Selecting from crystals that contain germanium by effective hole mass

Sought among 11 crystals that contain germanium: an effective hole mass of 0.98 mₑ, within 0.10 mₑ. Candidates are calculated one at a time with GLLB-SC in GPAW. Structures were relaxed beforehand with PBE.

The band gap of the candidates, from earlier calculations:

```
candidate   structure  band gap (eV)
HfGePb2N4          Cm            3.3
Ge5SnN8         F-43m            2.3
ZrGe3O8          C222            4.3
HfSiGeN4           Pm            3.6
Si14GeSn        P-42m            0.6
HfGeSn2O8        Imm2            3.5
GeSnO4        P-42_1m            2.5
GeSnSb4Te8         P1            0.4
Ge4SnTe4S          Cm            0.7
GePbI4           C2/m            2.2
GeO2         P4_12_12            6.1
```

Earlier results for crystals that contain germanium show that a larger band gap mostly goes with a larger effective hole mass. This guides the choice of candidates. For HfGeSn2O8, the first candidate, effective hole mass is 1.92 mₑ. Above the target, so a smaller band gap is tried next. GePbI4, at 2.2 eV, gives 0.77 mₑ. Since the result falls short, the next pick has a larger band gap: Ge5SnN8 at 2.3 eV, yielding 0.97 mₑ. Close enough to 0.98 mₑ, so this is the crystal sought.